Screening films that contain oxygen by electron affinity

Which of 11 films that contain oxygen has an electron affinity of 5.0 eV, within 0.1 eV? We calculate the electron affinity for one candidate at a time, using LDA in Quantum ESPRESSO. The following table gives the band gap of every candidate, taken from earlier calculations.

```
candidate         crystal structure                     film  band gap (eV)
AlInCu2O4(010)                 C2/m                    7.5 Å          0.320
Sr2MgWO6(100)                  I4/m                   11.0 Å          1.871
MgZn2O3(100)                   C2/m                   13.4 Å          0.553
In2O3(0001)                    R-3c                    7.2 Å          1.635
HfO2(100)                  P4_2/nmc                   14.1 Å          3.802
RbFeMo2O8(10-10)              P-3m1                    9.7 Å          0.505
GaInO3(10-10)              P6_3/mmc                    8.6 Å          1.268
InHO2(100)                   Pmn2_1                    9.8 Å          1.819
Ta2O5(010)                     Cmmm                   12.9 Å          0.898
SiGeN2O(010)                     Cc                   11.2 Å          2.433
CdO(10-10)                        –  12 Å, Cd at the surface          0.158
```

Among films that contain oxygen, a larger band gap mostly goes with a smaller electron affinity. This is known from earlier results. It guided my choice. For In2O3(0001), the first candidate, we get 5.2 eV. That value is too high. We move to a larger band gap and take Sr2MgWO6(100), whose band gap is 1.871 eV. The result is 3.9 eV. We draw a straight line through the last two results. It meets the target at a band gap of about 1.671 eV. The nearest remaining crystal is InHO2(100) (1.819 eV). Its result is 5.0 eV. This is within the tolerance of the target. So this is the crystal we were looking for.